Control of strain normal to the plane in Co2NiPdPt2 (C2/m) by biaxial strain in the (001) plane

The aim is to find the biaxial strain in the (001) plane that brings the strain normal to the plane of Co2NiPdPt2 (C2/m) to -0.46 % with a tolerance of 0.09 %. Calculations are carried out at the MACE-MPA-0 level in MACE 0.3.16. The search is restricted to the discrete settings -1, -0.5, +0.5 and +1 %.

At -1 %, the first run returns 0.96 %. The present value is too high. Because a crystal that is stretched in a plane usually gets thinner across it, the appropriate next setting is -0.5 %, and this yields 0.47 %. A straight line through the last two runs reaches the target at approximately +0.45 %. The nearest available setting, +0.5 %, gives -0.46 %. Agreement with -0.46 % is thus achieved within the tolerance, concluding the search after three runs.

All calculations are summarised in the following table, in chronological order.

```
strain (%)  normal strain (%)
-1                       0.96
-0.5                     0.47
0.5                     -0.46
```